Searching among films with (11-20) faces for a given ionisation energy

The task is to find, among 10 films with (11-20) faces, one whose ionisation energy is 5.25 eV within 0.08 eV. Candidates are calculated one by one with PBE+D4, using VASP. Geometries were taken from an earlier relaxation with PBEsol.

Each candidate has a band gap known from earlier calculations. These values appear in the following table.

| candidate | crystal structure | film | band gap (eV) |
|---|---|---|---|
| Cd2SeS(11-20) | R3m | 4.2 Å | 2.03 |
| GaAs(11-20) | wurtzite | 10.0 Å | 1.22 |
| MgCdSeS(11-20) | R3m | 4.2 Å | 2.64 |
| K2ZnCdBi2(11-20) | P-6m2 | 9.6 Å | 0.63 |
| Ca2BrN(11-20) | R-3m | 5.5 Å | 0.58 |
| LiInAsCl(11-20) | R3m | 4.2 Å | 2.18 |
| K3Ca3C3S2O7F3(11-20) | – | 8 Å, S at the surface | 3.39 |
| InN(11-20) | wurtzite | 5.3 Å | 0.43 |
| GaAlAs2(11-20) | P3m1 | 10.0 Å | 1.30 |
| MgCdTe2(11-20) | P3m1 | 4.6 Å | 2.63 |

Within films with (11-20) faces, earlier results show the ionisation energy mostly rising as the band gap does, so that a larger band gap points to a higher ionisation energy. This guides the selection.

The first candidate is MgCdTe2(11-20), whose ionisation energy comes out at 5.77 eV. Above the target as it is, this result calls for a crystal with a smaller band gap. The choice falls on Cd2SeS(11-20), with 2.03 eV, which gives 5.79 eV. The step to Cd2SeS(11-20) did not bring the value closer to the target, despite the rule of thumb. Evidently the band gap is not the only factor, and the search proceeds. Being too high, the value points to a smaller band gap. Accordingly, GaAs(11-20) (1.22 eV) is calculated next, giving 5.07 eV. A straight line through the last two results puts the target at a band gap of about 1.42 eV. Of the crystals left, GaAlAs2(11-20) comes nearest, at 1.30 eV, and gives 5.26 eV. With this result inside the tolerance, the search among the crystals stops here.